Search among crystals of space group P4mm for a wanted maximum zone-centre phonon frequency without LO shift

Calculations with PBEsol in the unnamed code were run one candidate at a time to find which of 14 crystals of space group P4mm had a maximum zone-centre phonon frequency without LO shift of 213 cm⁻¹, within 20 cm⁻¹. Earlier calculations had given the volume per atom for every candidate. The values were as follows.

```
candidate    volume per atom (Å³)
In2CuAu3                     17.7
ZrTaNbRu3                    16.0
Zn2Ni2SbAs                   14.6
Al3CoNiRu                    12.1
Ti3VCN3                       9.2
TiCo3Rh3Mo                   12.5
Mg2ZnCdO4                    10.5
TiAlCu2                      13.4
HfTiPb2O6                    13.4
TaAlCoNi                     12.6
Sr2Li2SeSF2                  17.8
TiIrRuGe                     14.2
TiCuRhW                      14.1
SrTi2PbO6                    12.0
```

We used a trend seen in earlier results for crystals of space group P4mm: a larger volume per atom mostly went with a lower maximum zone-centre phonon frequency without LO shift.

The search began with TiCo3Rh3Mo. Its maximum zone-centre phonon frequency without LO shift was calculated as 266 cm⁻¹. Because the last result was too high, TiAlCu2, with a larger volume per atom of 13.4 Å³, was calculated next and gave 310 cm⁻¹. TiAlCu2 did not follow the rule of thumb, and its result ended further from the target. The volume per atom therefore did not fully decide the outcome, and we carried on. Since the value was too high, the next candidate had a larger volume per atom. This was TiIrRuGe, with a volume per atom of 14.2 Å³, and it gave 282 cm⁻¹. A linear estimate from the last two results placed the target near a volume per atom of 16.2 Å³. The closest remaining candidate was ZrTaNbRu3 (16.0 Å³), which gave 219 cm⁻¹. With this result close enough to 213 cm⁻¹, the search among the crystals was complete.